Target: a band gap of 2.82 eV (tolerance 0.01 eV) for AlN (zinc blende), to be reached by adjusting the thickness of a film with (110) faces. Method RPBE, code VASP. Before these calculations, all structures were relaxed with r2SCAN. No settings other than 6.2, 9.3, 12.4 and 15.5 Å can be run.

The search begins at 12.4 Å, which gives 2.77 eV. Too low. To find the direction, a second run follows at 6.2 Å, giving 2.54 eV.

Since the last step increased the distance to the target, the search turns to 15.5 Å. The result is 2.82 eV. This is within the tolerance, and the search ends after three runs.